You wanted to know what thickness of a film with (001) faces brings the electron affinity of SnS2 (Fd-3m) to 5.153 eV, give or take 0.020 eV. I ran PBE calculations in GPAW to find out. The calculations can only be run at 5.3, 7.9, 10.6 and 13.2 Å.

The first run, at 10.6 Å, gave 5.097 eV.

This falls short of the target. With only one point it is unclear in which direction to move, so the next run was at 5.3 Å, which gave 4.777 eV.

That was the wrong direction. Going to the other side, at 13.2 Å, gave 5.162 eV.

That falls within the tolerance, so no further runs were needed.